For ZnTe (zinc blende), the strain along [110] under uniaxial stress is varied until the volume per atom reaches 27.645 Å³ within 0.030 Å³. Each run is a PBEsol calculation in Quantum ESPRESSO. The data set covers -2.4, -1.2, 0, +1.2 and +2.4 % and no intermediate settings.

At 0 %, the starting run gives 27.924 Å³. So far the result is too high, and stretching a crystal usually gives it more volume. This points to -1.2 % as the next setting. It gives 27.778 Å³. Drawing a straight line through the last two results puts the target near -2.3 %. The closest setting on offer, -2.4 %, gives 27.626 Å³. Since this lies within the tolerance of the target, no further runs are needed.